Using PBEsol in VASP, we calculate the static permittivity of 15 crystals of space group I-42d one after the other until one reaches 5.44 within 0.40. The following table gives, for every candidate, the band gap known from earlier calculations.

| candidate | band gap (eV) |
|---|---|
| Mg2GeO4 | 3.26 |
| MgSiN2 | 3.36 |
| Mg2SeS | 2.83 |
| BeGeN2 | 3.12 |
| ZnBeS2 | 2.98 |
| MgGeN2 | 2.60 |
| MgCN2 | 4.08 |
| Zn2SiO4 | 2.71 |
| Mg2SnO4 | 2.05 |
| MgTiN2 | 2.22 |
| TiZnN2 | 1.63 |
| GeO2 | 3.76 |
| Zn2SeS | 1.62 |
| AlCuS2 | 1.76 |
| YGaN2 | 2.36 |

The choice of the next candidate follows a trend seen in earlier results for crystals of space group I-42d: a larger band gap mostly comes with a lower static permittivity.

The first candidate is MgSiN2, and its static permittivity comes out as 8.95.

The value lies above the target. We therefore choose MgCN2, with a larger band gap of 4.08 eV, and obtain 5.80.

With this crystal the search reaches its goal. It takes two runs in all.